To find which of 8 crystals that contain zinc reached an effective electron mass of 0.18 mₑ, within 0.01 mₑ, candidates were calculated singly with r2SCAN in VASP.

Below are the candidates together with their minimum direct gap, as found in earlier calculations.

```
candidate,structure,minimum direct gap (eV)
Mg2Zn3Se4S,R3m,2.3
ZnCd5SeS5,P2,1.5
ZnCd2Te2Se,I-4m2,1.1
MgZnSe2,I-42d,2.6
Zn2CdHg3S6,P3m1,0.6
Hf4ZnCdO10,Amm2,4.2
ZnBeCd3Te4Se,C222,1.4
Zn3CdO4,P-4m2,0.6
```

This rule held for crystals that contain zinc in earlier results: those with a larger minimum direct gap mostly had a larger effective electron mass. It shaped the order of the search.

First came Zn2CdHg3S6, and its effective electron mass turned out to be 0.09 mₑ.

With the result too low, the next pick was ZnBeCd3Te4Se, whose minimum direct gap was larger at 1.4 eV. It gave 0.13 mₑ.

Joining the last two results with a straight line suggested a minimum direct gap near 2.4 eV. Mg2Zn3Se4S, at 2.3 eV, was the nearest remaining choice and gave 0.16 mₑ.

A linear estimate from the last two results pointed to a minimum direct gap of roughly 2.9 eV. The closest candidate left was MgZnSe2 (2.6 eV), which gave 0.18 mₑ.

This was the crystal in question, since its value lay within the tolerance of the target.